Calculations with revTPSS, performed in VASP 6.6.1, are used to determine the share of In replaced by Al at which the lattice parameter c of In4SbAsP2 (Pm) equals 7.160 Å to within 0.030 Å. Calculations are available only at the following settings: 0, 25, 50, 75 and 100 %.

The first run, at 75 %, gives 7.094 Å. As the result falls short of the target and its dependence on the setting is not yet known, a second point is taken at 100 %, which gives 6.996 Å. According to a linear estimate based on the last two runs, the target should be met at about 58 %. At 50 %, the nearest setting that can be used, the result is 7.244 Å. The search ends without a setting that satisfies the tolerance. Between the neighbouring settings 50 % and 75 % the result passes the target of 7.160 Å, but neither is close enough. The best available is 75 %, at 7.094 Å. Linear interpolation places the target at about 64 %.